Matching a wanted band gap within crystals that contain aluminium

Candidates come from a set of 15 crystals that contain aluminium, and PBE calculations in the unnamed code give the band gap of each in turn until one reaches 0.531 eV, within 0.100 eV.

The following table gives the mean atomic mass of the candidates, known before the search.

\begin{tabular}{lrr}
\hline
candidate & structure & mean atomic mass (u) \\
\hline
Ti3Al2W3C4 & P-3m1 & 66 \\
Al3InO6 & R-3 & 29 \\
Al2CoPt & Heusler & 77 \\
Al2SbAs & P3m1 & 63 \\
Cr3AlCd2S8 & R-3m & 47 \\
LuSc2AlO6 & R3 & 39 \\
TiAl2Ni & Heusler & 40 \\
AlGaInAs3 & Imm2 & 73 \\
ScAlIn2N4 & P-42m & 45 \\
AlIn3Sb4 & P-43m & 107 \\
Al2Ga2SiGeO10 & P1 & 28 \\
AlIn2N3 & C2/m & 50 \\
Al2Ga3Sb4As & R3m & 83 \\
YAl2BiO6 & R32 & 45 \\
Zn3Al5Au4 & P-42m & 93 \\
\hline
\end{tabular}

For crystals that contain aluminium, earlier results indicate that the mean atomic mass and the band gap mostly move in opposite directions. The search therefore picks candidates by their mean atomic mass. First, we calculate YAl2BiO6 and obtain 2.641 eV. To bring the result down toward the target, we choose a higher mean atomic mass: Al2CoPt with 77 u, giving 0.000 eV. A linear estimate from the last two results points to a mean atomic mass near 71 u. The closest remaining candidate is AlGaInAs3, at 73 u, and it yields 0.282 eV. To bring the result up toward the target, we choose a lower mean atomic mass: Al2SbAs with 63 u, giving 0.262 eV. Contrary to the rule of thumb, Al2SbAs lands further from the target, which shows that the mean atomic mass is not the only factor. We continue. To bring the result up toward the target, we choose a lower mean atomic mass: AlIn2N3 with 50 u, giving 0.485 eV. After five runs, AlIn2N3 reaches 0.485 eV and so meets the target of 0.531 eV.